**Which strain along [1-100] under uniaxial stress yields the wanted maximum zone-centre phonon frequency without LO shift in NbN (NiAs type)**

Which strain along [1-100] under uniaxial stress gives NbN (NiAs type) a maximum zone-centre phonon frequency without LO shift of 669.6 cm⁻¹? A deviation of up to 0.7 cm⁻¹ is accepted. The maximum zone-centre phonon frequency without LO shift is calculated with PBEsol in SIESTA. The choice of setting is limited to -1.5, -0.75, 0, +0.75 and +1.5 %.

At -0.75 %, the result is 666.9 cm⁻¹. This is too low. With a single run the direction is unknown, so we test -1.5 % and get 669.6 cm⁻¹. Close enough to the target of 669.6 cm⁻¹. The search ends after two runs.